Searching crystals of space group P-3m1 for a wanted degree of spin polarisation near the Fermi level

Goal: a degree of spin polarisation near the Fermi level of 30 %, within 3 %, among 10 crystals of space group P-3m1. Method: PBE in CP2K 2026.2, applied to one candidate after another.

The following table lists the volume per atom of the candidates. All values come from earlier calculations.

| candidate | volume per atom (Å³) |
|---|---|
| YScMn2O6 | 12.1 |
| LuScMn2O6 | 11.9 |
| HfCrN2 | 10.7 |
| MnCo2RuPb2 | 16.2 |
| TiSn | 24.7 |
| MnCdTe2 | 27.1 |
| CoRh | 12.8 |
| NiPt | 13.8 |
| ScTiAl2O6 | 10.4 |
| TiAl2Co3 | 12.0 |

For crystals of space group P-3m1, volume per atom and degree of spin polarisation near the Fermi level tend to move in opposite directions. A larger volume per atom mostly means a lower degree of spin polarisation near the Fermi level. This trend steers the search. The search begins with NiPt, which gives 76 %. Too high. The next choice is TiSn, whose volume per atom is larger, at 24.7 Å³. Its result is 29 %. This is the crystal we were looking for. Its result matches the target, 30 %.